We want the strain normal to the plane of Na2Se (antifluorite) to come to -0.703 %, within 0.100 %, and ask which biaxial strain in the (110) plane achieves this. The answer comes from PBEsol calculations in Quantum ESPRESSO. We can carry out runs at -2, -1, +1 and +2 % and at no other settings.

The search opens with a run at -1 %, which gives 0.675 %.

So far the value is too high. Physics gives a clear hint here: a crystal that is stretched in a plane usually gets thinner across it. Following that hint, we move to +2 % and obtain -1.315 %.

Drawing a straight line through the last two results, we expect the target at roughly +1.1 %. We run at +1 %, the closest available setting, and obtain -0.665 %.

That is close enough to the target of -0.703 %, so we stop.

For reference, every run from the steps above is collected in the following table, in the order in which it was made.

```
strain (%)  normal strain (%)
-1                      0.675
2                      -1.315
1                      -0.665
```